The search looks for the biaxial strain in the (100) plane that brings the volume per atom of BaCaTiO4 (I4mm) to 14.527 Å³ within 0.020 Å³, using MACE-MPA-0 calculations in MACE. Only the settings -0.8, 0, +0.8 and +1.6 % are available for runs.

A first run at 0 % yields 14.353 Å³. It is known that stretching a crystal usually gives it more volume. As the value so far is too low, +1.6 % is chosen next and yields 14.689 Å³.

The linear estimate from the last two runs is about +0.83 %. The next run uses the nearest available setting, +0.8 %, and gives 14.517 Å³. The tolerance is met, which completes the search after three runs.